The question is at which biaxial strain in the (100) plane the density of HfTa3C4 (C2/m) comes to 13.840 g/cm³, within 0.040 g/cm³. It is settled by PBEsol calculations run in VASP. Runs are possible only at -2, -1, 0, +1 and +2 %.

At 0 % the result is 14.225 g/cm³. Next run: +1 %, chosen because the value is too high and stretching a crystal usually lowers its density. It gives 14.040 g/cm³. A linear estimate from the last two runs points to about +2.1 %. The closest available setting, +2 %, gives 13.859 g/cm³. Target reached within the tolerance after three runs, so no further runs are needed.